## Finding a crystal with a set band gap among crystals of three elements

For 9 crystals of three elements, WC calculations in GPAW determine the band gap one crystal at a time until one matches 0.87 eV within 0.20 eV. We take the crystal structures from relaxations carried out with PBE. The mean atomic mass is available in advance for every candidate and appears in the table below.

| candidate | structure | mean atomic mass (u) |
|---|---|---|
| ZrSiO4 | F222 | 31 |
| ZrSiO4 | F-43m | 31 |
| HfWO5 | Pmn2_1 | 63 |
| NbTlC2 | P6_3mc | 80 |
| Zr2CuOs | P4/mmm | 109 |
| NbAlO4 | Cmc2_1 | 31 |
| Li2TiO3 | C2/c | 18 |
| GaInBi2 | P4/mmm | 151 |
| BaMoO4 | I4_1/a | 50 |

For crystals of three elements, earlier results link a higher mean atomic mass to a smaller band gap in most cases, and the choice of the next candidate follows this trend.

First, we calculate Zr2CuOs and obtain 0.00 eV. To raise the value, the next candidate is NbTlC2, with a lower mean atomic mass of 80 u. It gives 0.22 eV. The result falls short of the target. We pick HfWO5, with a lower mean atomic mass of 63 u, and obtain 0.80 eV. This is the crystal the search looks for, so the search stops.